Worked example: the biaxial strain in the (110) plane at which Ni3Si (Cu3Au type) reaches a given in-plane stress

We wish to know the biaxial strain in the (110) plane at which the in-plane stress of Ni3Si (Cu3Au type) comes to 4.134 GPa, give or take 1.000 GPa. Calculations with LDA, carried out in VASP, will settle the question. Runs are available at -2, -1, +1 and +2 % only, so the answer must be sought among these settings.

The first run, at -1 %, gives -4.920 GPa. As the current value is too low and more stretching needs more tensile stress, the search moves to +2 %. This gives 9.057 GPa. Drawing a straight line through the two most recent results, we expect the target near +0.9 %. We therefore run at +1 %, the closest setting to hand, and obtain 4.671 GPa. That result is close enough to the target of 4.134 GPa, and the search ends after three runs.